This entry records a search over biaxial strain in the (0001) plane for AlIn5N6 (R3). The target is a volume per atom of 14.29 Å³, within 0.04 Å³, and each run is a PBE calculation in VASP. The available runs cover -3.6, -2.4, -1.2 and 0 % and nothing in between.

At 0 % the result is 15.02 Å³. With the value too high, I used what is known from physics: stretching a crystal usually gives it more volume. That pointed me to -2.4 %, and the run gave 14.54 Å³. A linear estimate gives about -3.6 %. The nearest available setting is -3.6 %, and there the value is 14.30 Å³. This result meets the target within the tolerance, and three runs were enough.